# Matching a wanted maximum zone-centre phonon frequency without LO shift across crystals of space group P6/mmm that contain cobalt

We search 10 crystals of space group P6/mmm that contain cobalt for a maximum zone-centre phonon frequency without LO shift of 299.1 cm⁻¹, allowing 7.0 cm⁻¹. One candidate at a time is calculated with PET-OMat-S in UPET. Before the search, the volume per atom of each candidate is known from previous calculations, as listed below.

```
candidate  volume per atom (Å³)
CeCo3Ag2                  16.81
VCo6Ge6                   12.90
ZnCo                      14.52
ScCo3P2                   12.49
YCo6Ge6                   13.59
Co6MoSi6                  11.68
KCo2Hg9                   25.05
CaZrCo10                  13.39
LuCo5                     13.36
ThCo2                     17.86
```

Among crystals of space group P6/mmm that contain cobalt, a larger volume per atom mostly goes with a lower maximum zone-centre phonon frequency without LO shift, as earlier results show. The search uses this to pick candidates. First comes Co6MoSi6, whose maximum zone-centre phonon frequency without LO shift is 493.8 cm⁻¹. The value exceeds the target. A crystal with a larger volume per atom is next, ThCo2 with 17.86 Å³, and it gives 234.0 cm⁻¹. From a straight line through the two latest results, the target lies at a volume per atom of roughly 16.31 Å³. We take CeCo3Ag2, with 16.81 Å³, and obtain 254.2 cm⁻¹. A straight line through the last two points reaches the target at a volume per atom near 14.48 Å³. Closest among the rest is ZnCo, with 14.52 Å³, giving 297.7 cm⁻¹. This crystal is the one sought, and the search ends.